At what pressure does the volume per atom of Zn3SeS2 (P3m1) reach 21.34 Å³, within 0.08 Å³? Calculations with SevenNet-0 in SevenNet answer this. Runs are available only at 0, 1.5, 3 and 6 GPa.

The first calculation is done at 3 GPa. It gives 20.46 Å³. So far the result is too low. Since pressure lowers the volume per atom, the search moves to 0 GPa. The value there is 21.33 Å³. That is within the allowed distance from 21.34 Å³. The search is complete.